### A target electron affinity among sheets that contain sulfur

Calculations with HSEsol in VASP 6.6.1 are run on one candidate at a time to find which of 12 sheets that contain sulfur has an electron affinity of 3.812 eV, within 0.070 eV. Before the calculations, the structures were relaxed using PBEsol.

Earlier calculations supply the band gap for the candidates, tabulated here.

\begin{tabular}{lr}
\hline
candidate & band gap (eV) \\
\hline
GeSnSe2S2 & 1.048 \\
CdBi2S4 & 1.707 \\
Cu2MoS4 & 2.157 \\
TaRhS4 & 0.986 \\
Bi4Sb2Te4S5 & 0.979 \\
ZrHfTiSnS8 & 1.449 \\
W3Te2S4 & 2.084 \\
Al2SeS & 2.765 \\
PtSnS4 & 2.143 \\
Hf2TeSeS2 & 1.081 \\
TiS3 & 1.075 \\
Ti3SnS8 & 0.422 \\
\hline
\end{tabular}

Earlier results suggest that, within sheets that contain sulfur, the electron affinity is mostly smaller where the band gap is larger. This informs the next choice.

1. Starting with Cu2MoS4, the calculated electron affinity is 4.362 eV.
2. Above target. Next is Al2SeS, whose band gap is larger, at 2.765 eV. It returns 3.859 eV.

Close enough to 3.812 eV, so this crystal is the one looked for.